For Ti2CN (P4/mmm), the task is to locate the strain along [100] under uniaxial stress that gives a uniaxial stress of 7.23 GPa, with a tolerance of 0.80 GPa. The runs are done with PBE in CP2K. We cannot choose the setting freely, because runs are possible only at -1.6, -0.8, +0.8 and +1.6 %.

The first run, at +0.8 %, gives 3.71 GPa. Our current result is too low. We know from physics that more stretching needs more tensile stress. This points to +1.6 % as the next setting, and the calculation gives 7.28 GPa. With this value inside the tolerance, the search is complete after two runs. By interpolation between the runs, exactly 7.23 GPa corresponds to about +1.589 %.